One candidate at a time, LDA calculations in CP2K 2026.2 give the Young's modulus of 10 crystals of space group P-6m2, until one reaches 74 GPa within 5 GPa. The table below collects the mean nearest-neighbour distance of all candidates, as obtained in earlier calculations.

```
candidate,mean nearest-neighbour distance (Å)
InSe,2.6292
BN,1.4377
YAlN2,2.1359
CaScSiH,2.3251
BAs,1.9263
Ga2SeS,2.3774
SiSn,2.4538
CdSiSe2,2.5010
TiMoS4,2.3895
GaBP2,2.0679
```

Among crystals of space group P-6m2, a larger mean nearest-neighbour distance mostly goes with a lower Young's modulus, according to earlier results. This guides the choice of candidates.

Calculation of YAlN2 comes first and gives 154 GPa.

Since the value is above the target, a crystal with a larger mean nearest-neighbour distance is chosen next. This is InSe, at 2.6292 Å, and it gives 39 GPa.

The last two results define a straight line that meets the target at a mean nearest-neighbour distance of about 2.4791 Å. The nearest remaining candidate, CdSiSe2 at 2.5010 Å, yields 39 GPa.

To raise the result, the search moves to a smaller mean nearest-neighbour distance, choosing CaScSiH (2.3251 Å). Its result is 77 GPa.

The result is close enough to the target, and the search stops at this crystal.